The target is a mean nearest-neighbour distance of 2.516 Å for AlInSbP (Pmm2), with a tolerance of 0.001 Å. We vary the strain along [001] under uniaxial stress and compute each setting with PBEsol in GPAW. The setup permits runs at -1.2, 0, +1.2 and +2.4 %. No intermediate or further settings enter the calculation.

We start at 0 % and obtain 2.519 Å. The current value is too high. Since stretching a crystal usually moves its atoms apart, the search moves to -1.2 %, which gives 2.516 Å. That meets the tolerance, so no further run is needed.